Using SevenNet-l3i5 in SevenNet, we look for the strain along [100] under uniaxial stress that brings the volume per atom of SrMg2N2 (P4mm) to 16.806 Å³, with a tolerance of 0.008 Å³. The available settings are limited to -1.5, -1, -0.5 and 0 %.

The first run, at 0 %, gives 16.860 Å³. Our current value is too high, and stretching a crystal usually gives it more volume. The search therefore moves to −1 %, which gives 16.748 Å³. From a straight line through the previous two runs, the estimate is about −0.48 %. The next run is at −0.5 %, as near to it as we can get, giving 16.804 Å³. This is close enough to the target, and no further runs are needed.